A sequence of runs with PBEsol in Quantum ESPRESSO is carried out to identify the thickness of a film with (001) faces at which the mean nearest-neighbour distance of PdF2 (rutile) equals 2.014 Å within 0.002 Å. The settings considered here are restricted to 3.5, 5.2, 6.9 and 8.7 Å.

The search is begun at 8.7 Å, where 2.021 Å is found. Since the result at the outermost setting already exceeded the target, only settings on one side were left. The calculation was then repeated with 6.9 Å, which gave 2.015 Å. This lies within the tolerance, and the search was concluded after two runs.